### Finding the thickness of a film with (010) faces that gives AlGa2N3 (Imm2) a chosen mean nearest-neighbour distance

The goal is to find the thickness of a film with (010) faces that gives AlGa2N3 (Imm2) a mean nearest-neighbour distance of 1.890 Å, within 0.002 Å. Calculations with PBEsol in VASP are used for this. The calculations can only be done at 4.7, 9.5, 14.2 and 18.9 Å.

The first run, at 9.5 Å, gives 1.882 Å. The result is below the target. With only one run, the direction is not yet known. A second run at 18.9 Å gives 1.896 Å. The target is bracketed by the runs at 9.5 Å and 18.9 Å. A run in between, at 14.2 Å, gives 1.891 Å. The target of 1.890 Å is met within the tolerance. The search took three runs.

The next table summarizes the runs. Each row is one run, in the order it was made.

| thickness (Å) | mean nearest-neighbour distance (Å) |
|---|---|
| 9.5 | 1.882 |
| 18.9 | 1.896 |
| 14.2 | 1.891 |